**Which biaxial strain in the (0001) plane gives Zr2SN2 (P-3m1) the elastic constant C12 we want?**

At which biaxial strain in the (0001) plane does the elastic constant C12 of Zr2SN2 (P-3m1) reach 103 GPa, within 4 GPa? I answer this with PBEsol calculations in Quantum ESPRESSO. Runs are available at -1.5, 0, +1.5 and +3 % and at no other setting.

I begin with 0 %, which yields 147 GPa.

Since the result is too high and one run shows no direction, I add a run at +3 %. It gives 101 GPa.

The result lies within the tolerance, so I am done after two runs.